The question was at which biaxial strain in the (0001) plane the mean nearest-neighbour distance of AuGe2SbTe5 (P3m1) would reach 2.9325 Å, within 0.0020 Å, and we answered it with rev-vdW-DF2 calculations in Quantum ESPRESSO. Only the settings -2, -1, 0, +1 and +2 % are admissible for the calculations.

We started at 0 % and got 2.9415 Å.

At this point the value was too high. We knew that stretching a crystal usually moves its atoms apart, so we moved to -2 %, which gave 2.9241 Å.

From the last two runs, a linear estimate gave about -1.0 %. We could not run exactly there, so we took -1 % and got 2.9331 Å.

This was close enough to 2.9325 Å, so no further runs were needed.